# Volume per atom of Li3Bi (P6_3/mmc) as a function of strain along [0001] under uniaxial stress

Calculations with PBE in SIESTA 5.4.2 are used to find the strain along [0001] under uniaxial stress at which the volume per atom of Li3Bi (P6_3/mmc) comes to 21.361 Å³, allowing a deviation of 0.020 Å³. It should be understood that results can be obtained solely at -2.4, -1.6, -0.8 and 0 %.

A first calculation at −2.4 % yields 21.034 Å³. The next run uses −0.8 % and gives 21.363 Å³. This setting was chosen because the value so far was too low, and stretching a crystal usually gives it more volume.

The deviation from the target is within the tolerance, and the search ends here. Interpolated between the runs, the exact target of 21.361 Å³ lies at approximately −0.810 %.